For ZnS (wurtzite), which biaxial strain in the (0001) plane brings the band gap to 3.18 eV, within 0.01 eV? We calculate it with HSE06@PBE, using GPAW. The atoms sit where a prior PBE relaxation put them. The available runs are at -2, -1, 0, +1 and +2 % only.

Run one, at 0 %: 3.21 eV. This is above the target, and one run is not enough to know which way to move. At -2 % the result is 3.24 eV. A straight line through the last two runs reaches the target at about +2.0 %. The nearest available setting is +2 %, and it gives 3.06 eV.

Since 0 % and +2 % bracket the target, the next run is at +1 %, between them: 3.17 eV. That lands within the tolerance around the target 3.18 eV, and we stop. If we interpolate, the exact value 3.18 eV falls at roughly +0.75 %.

The table below lists every run described above, in the order they were made.

```
strain (%)  band gap (eV)
0                    3.21
-2                   3.24
2                    3.06
1                    3.17
```